Finding the strain along [010] under uniaxial stress that gives Si3Ge5Sn2 (Imm2) a prescribed volume per atom

For Si3Ge5Sn2 (Imm2), the volume per atom depends on the strain along [010] under uniaxial stress. The aim is to find the setting that gives 24.579 Å³ within a tolerance of 0.020 Å³, and GFN1-xTB calculations in tblite 0.8.0 are used for this. Calculations can be carried out at the following settings only: -1.5, 0, +1.5 and +3 %.

First, the calculation is carried out at 0 %. The result is 24.722 Å³. The next setting is fixed by the observation that stretching a crystal usually gives it more volume. As the present value is too high, the run is made at −1.5 %. It gives 24.575 Å³. The required value, 24.579 Å³, is reproduced within the tolerance, and the search is concluded. By interpolation between the runs, a value of exactly 24.579 Å³ is estimated at approximately −1.46 %.